## On the effective electron mass of crystals of four elements and the choice of a crystal with a set value

To find which of 13 crystals of four elements reaches an effective electron mass of 0.35 mₑ to within 0.04 mₑ, candidates were calculated in turn using PBE as implemented in the unnamed plane-wave code. The band gap of each candidate is known from earlier calculations and is listed in the following table.

```json
[
  {"candidate": "LaGaIn2O6", "structure": "R3", "band gap (eV)": 1.82},
  {"candidate": "LiInAg6O4", "structure": "R-3m", "band gap (eV)": 0.68},
  {"candidate": "YGaInN3", "structure": "Cc", "band gap (eV)": 1.63},
  {"candidate": "Ca2Zn3Te3Se2", "structure": "R3m", "band gap (eV)": 0.59},
  {"candidate": "La2YAlO6", "structure": "P4/mmm", "band gap (eV)": 1.88},
  {"candidate": "YScNb2O8", "structure": "P2", "band gap (eV)": 3.56},
  {"candidate": "BaCaNCl", "structure": "R3m", "band gap (eV)": 1.79},
  {"candidate": "NbAu3Se2S2", "structure": "Cmm2", "band gap (eV)": 0.42},
  {"candidate": "ScZn2Ga3O8", "structure": "R-3m", "band gap (eV)": 2.42},
  {"candidate": "AlGa2In3N6", "structure": "Cm", "band gap (eV)": 0.59},
  {"candidate": "CaMg2AsN", "structure": "C2/m", "band gap (eV)": 0.65},
  {"candidate": "Ba2SrHf3O9", "structure": "P4/mmm", "band gap (eV)": 3.65},
  {"candidate": "Ta2NbBiO10", "structure": "Amm2", "band gap (eV)": 1.14}
]
```

For crystals of four elements, earlier calculations indicate that the effective electron mass is mostly larger where the band gap is larger. The search made use of this. For Ba2SrHf3O9, the first crystal calculated, the effective electron mass is 0.49 mₑ. As the value is above the target, YScNb2O8 is chosen next for its smaller band gap of 3.56 eV, and it gives 2.21 mₑ. Against the general tendency, YScNb2O8 lies further from the target, indicating that other factors besides the band gap play a part. As the value is above the target, NbAu3Se2S2 is chosen next for its smaller band gap of 0.42 eV, and it gives 0.22 mₑ. The straight line connecting the two most recent results reaches the target at a band gap of about 0.63 eV, so CaMg2AsN, with 0.65 eV, is calculated next. It gives 0.17 mₑ. The result for CaMg2AsN moved away from the target, contrary to the rule of thumb, which shows that the band gap is not the only factor. Since the value falls short of the target, the next candidate is Ta2NbBiO10, whose band gap is larger at 1.14 eV. Its result is 1.09 mₑ. A straight line through the last two results puts the target at a band gap of about 0.75 eV. Of the remaining candidates, LiInAg6O4 comes closest with 0.68 eV, and it gives 0.33 mₑ. This crystal is therefore the one that was sought, and the search ended there.